Setting biaxial strain in the (001) plane for a target band gap in B4SbAs3 (Cm)

The question is at which biaxial strain in the (001) plane the band gap of B4SbAs3 (Cm) reaches 0.66 eV, within 0.02 eV. Calculations with PBEsol in VASP 6.6.1 answer it. The permitted settings are -3, -2, -1 and 0 %. Runs at other settings are not possible.

At -3 % the result is 0.36 eV.

The first setting tried was the outermost one available. The value it produced was too low. Only one direction is left open. The next run uses -1 % and returns 0.65 eV.

The tolerance is met. The search is complete after two runs.